Crystals that contain magnesium: screening for a target volume per atom

This entry records a search among 13 crystals that contain magnesium for one with a volume per atom of 22.309 Å³, to within 0.600 Å³. Candidates are calculated one after another using r2SCAN in VASP.

The mean atomic mass is already known for every candidate and is listed below.

| candidate | structure | mean atomic mass (u) |
|---|---|---|
| MgCd2CuS4 | P3m1 | 55.11 |
| MgCu7O8 | Cm | 37.32 |
| Mg2GaIn3O8 | R-3m | 42.20 |
| MgHf2ZnO6 | R3 | 54.27 |
| MgCdAg2 | Heusler | 88.11 |
| MgSb2O6 | P4_2/mnm | 40.42 |
| MgSnAsP | R3m | 62.23 |
| K2Mg2SbP | P4mm | 46.59 |
| Mg2ZrHfO6 | Fm-3m | 41.43 |
| MgTiO3 | P4mm | 24.03 |
| MgZn3Cl8 | Immm | 42.00 |
| MgInGe | half-Heusler | 70.58 |
| MgZn3Se3S | Pm | 61.18 |

Previous results for crystals that contain magnesium point to a common tendency, namely that a higher mean atomic mass mostly accompanies a larger volume per atom. This informs the choice.

Starting with MgSnAsP, the result was 26.405 Å³. The result exceeds the target. The next candidate is therefore MgHf2ZnO6, whose mean atomic mass is lower at 54.27 u. Its result was 11.418 Å³. Drawing a straight line through the previous two results pointed to a mean atomic mass of about 60.05 u. Among those left, MgZn3Se3S (61.18 u) was closest. Its result was 22.716 Å³. This identifies the crystal in question, and no further candidates were examined.